### Locating the biaxial strain in the (0001) plane at which CrAl5 (P6_322) reaches the wanted volume per atom

Goal: find the biaxial strain in the (0001) plane at which the volume per atom of CrAl5 (P6_322) reaches 15.00 Å³, within 0.03 Å³. We run MACE-MPA-0 calculations in MACE. We can run the calculations only at -1.5, -0.75, 0, +0.75 and +1.5 %.

The run at +0.75 % gives 14.82 Å³. So far the value is too low, and stretching a crystal usually gives it more volume. This points to +1.5 % as the next setting. It gives 14.98 Å³. That is within the tolerance. The search takes two runs in total.